At what biaxial strain in the (001) plane does the band gap of HfSn3O8 (C222) come to 5.003 eV? A result within 0.005 eV is accepted, and each run is made with PBE0@PBE in GPAW 26.7.0. All structures used here had been relaxed beforehand, with r2SCAN. Calculations can be carried out at the following settings only: -2.25, -1.5, -0.75 and 0 %.

A starting value of 4.965 eV is obtained at 0 %. A result that is too low was obtained at the extreme setting used first. Hence only the settings on the remaining side need be considered. With -1.5 %, the value 5.039 eV is found. If the last two points are joined by a straight line, the target is met at roughly -0.77 %. At -0.75 %, the nearest setting that can be used, the result is 5.006 eV. This is within the tolerance, and the search is ended.